# Search among crystals of the CsCl type for a set Fermi velocity

Among 13 crystals of the CsCl type, we look for a Fermi velocity of 3.368 ×10⁵ m/s within 0.400 ×10⁵ m/s, calculating one candidate after another with rVV10 in Quantum ESPRESSO 7.5. Earlier calculations already provide the mean nearest-neighbour distance for every candidate, listed here.

```
candidate,mean nearest-neighbour distance (Å)
AlPt,2.698
ZnCu,2.579
ZnAu,2.780
PbSe,3.298
ZrAg,2.994
LaMg,3.429
AlRu,2.618
ZrCu,2.842
AlRh,2.618
GaRu,2.636
LaIn,3.436
ZnAg,2.776
ScRu,2.792
```

Candidates are chosen using a trend seen in earlier results for crystals of the CsCl type. Those with a larger mean nearest-neighbour distance mostly show a lower Fermi velocity. We begin with ZnCu, which gives 12.826 ×10⁵ m/s. This is too high, so the next candidate has a larger mean nearest-neighbour distance: LaMg, with 3.429 Å. It gives 3.516 ×10⁵ m/s. With this, the crystal that was looked for is found.